We wish to know the pressure at which the lattice parameter a of Mg (hcp) comes to 3.107 Å, give or take 0.009 Å. Calculations with PBE, carried out in SIESTA, will settle the question. The calculations can be carried out only at the following settings: 0, 2, 4 and 8 GPa.

We begin at 0 GPa and obtain 3.205 Å. It is known that pressure usually shortens the lattice parameters. With the present result too high, that points us towards 2 GPa, and the calculation there gives 3.148 Å. Drawing a straight line through the two most recent results, we expect the target near 3.4 GPa. We therefore run at 4 GPa, the closest setting to hand, and obtain 3.102 Å. This meets the target of 3.107 Å within the tolerance, and the search ends after three runs.